# Matching a wanted formation energy within a set of crystals of space group P-6

Among 13 crystals of space group P-6, we look for one with a formation energy of -2.156 eV/atom, to within 0.090 eV/atom. Each candidate is calculated in turn with PBE+U, using VASP 6.6.1.

For every candidate we already have the mean atomic mass, and the table gives it.

<table>
<tr><th>candidate</th><th>mean atomic mass (u)</th></tr>
<tr><td>Gd2Ni12P7</td><td>59</td></tr>
<tr><td>Gd2Fe12P7</td><td>57</td></tr>
<tr><td>LiMnBO3</td><td>20</td></tr>
<tr><td>GdTmCo12P7</td><td>60</td></tr>
<tr><td>BaCrInO4</td><td>53</td></tr>
<tr><td>Gd5Ni6Pd3As7</td><td>94</td></tr>
<tr><td>Eu7Cl2F12</td><td>65</td></tr>
<tr><td>PrGdNi12P7</td><td>58</td></tr>
<tr><td>Eu2Ag12As7</td><td>101</td></tr>
<tr><td>BaCa2Fe6O12</td><td>35</td></tr>
<tr><td>GdTmMo12P7</td><td>81</td></tr>
<tr><td>Gd2Mn9Cr3As7</td><td>71</td></tr>
<tr><td>GdErMn12P7</td><td>57</td></tr>
</table>

Among crystals of space group P-6, a higher mean atomic mass has mostly gone with a higher formation energy in earlier results. We use this to decide which candidate to try.

First we calculate Gd2Fe12P7 and obtain -0.702 eV/atom. Since the value is too high, we pick a candidate with a lower mean atomic mass. That is BaCa2Fe6O12, at 35 u, which yields -2.154 eV/atom. This crystal satisfies the requirement, and we can stop after two runs.